**Search among crystals that contain antimony for a target minimum direct gap**

This search covers 10 crystals that contain antimony. It looks for a minimum direct gap of 0.39 eV, within 0.06 eV. Each run is a revPBE calculation in Quantum ESPRESSO for a single candidate. Before these calculations, all structures were relaxed with PBEsol.

For each candidate, the mean atomic mass is already known. It is given below.

```
candidate,structure,mean atomic mass (u)
Al3SbAsP,Imm2,51.43
SrMg2Sb2,P-3m1,75.95
Sn2Sb2O7,P2_1/c,53.90
Ga3SbAsP,Imm2,72.80
GaSb,wurtzite,95.74
Al4Sb3As,R3m,68.52
Al3Sb2P,I-4m2,59.24
YBiSbBrO4,I4/mmm,70.44
AlInSbAs,Pmm2,84.62
AlInSbP,Pmm2,73.63
```

Guide for the search: earlier results for crystals that contain antimony. In these, the minimum direct gap is mostly smaller where the mean atomic mass is higher.

The first calculation is for Al4Sb3As. The result is 0.47 eV.

The last result is too high. A crystal with a higher mean atomic mass is next. This is YBiSbBrO4, with a mean atomic mass of 70.44 u. It gives 1.68 eV.

The rule of thumb fails for YBiSbBrO4. Its result lies further from the target. Other factors besides the mean atomic mass matter. Since the value is too high, GaSb follows. Its mean atomic mass of 95.74 u is higher. The calculation gives 0.17 eV.

The value lies below the target. So the next candidate should have a lower mean atomic mass. AlInSbAs is chosen, at 84.62 u. Its result is 0.28 eV.

Linear estimate: mean atomic mass of about 73.50 u. Nearest remaining candidate: AlInSbP, at 73.63 u. Result: 0.35 eV.

Its value meets the target of 0.39 eV within the tolerance. The search stops with this crystal.